The question is at which strain along [001] under uniaxial stress the density of WMoO6 (Pmm2) reaches 5.567 g/cm³, within 0.004 g/cm³. Calculations with PBEsol in Quantum ESPRESSO 7.5 answer it. No runs can be made at settings other than -0.75, 0, +0.75 and +1.5 %.

At 0 %, the first run gives 5.598 g/cm³. The last result was too high. It follows from physics that stretching a crystal usually lowers its density. The search accordingly proceeds to +0.75 %. The run gives 5.569 g/cm³. This lies within the tolerance. The search ends after two runs.